Goal: find the strain along [100] under uniaxial stress that gives Ta3Si4Ge2 (C2) a volume per atom of 15.28 Å³, to within 0.02 Å³. Each run is a PET-OMat-S calculation in UPET. Calculations exist for -2, -1, 0, +1 and +2 % and for no other settings.

A first calculation at -2 % returns 15.09 Å³. The current value is too low, and stretching a crystal usually gives it more volume. We therefore try 0 % and get 15.27 Å³. This lies within the tolerance of the target. The search took two runs.